# The pressure at which TiH (P4_2/mmc) reaches a target change in volume per atom

This entry records a search for the pressure that brings the change in volume per atom of TiH (P4_2/mmc) to -6.127 %, with a tolerance of 0.200 %. Each run uses LDA in Quantum ESPRESSO. Runs can be carried out at 2.5, 5, 7.5 and 10 GPa, and nowhere in between.

The initial calculation, at 2.5 GPa, returns -1.688 %. With the first result too high at an end of the range, only one side of the settings was left to try. Setting 5 GPa came next and yielded -3.257 %.

On a linear estimate from the two latest runs, the target lies near 9.6 GPa. The nearest setting is 10 GPa, giving -6.062 %. That is close enough to the target of -6.127 %, and the search stops after three runs.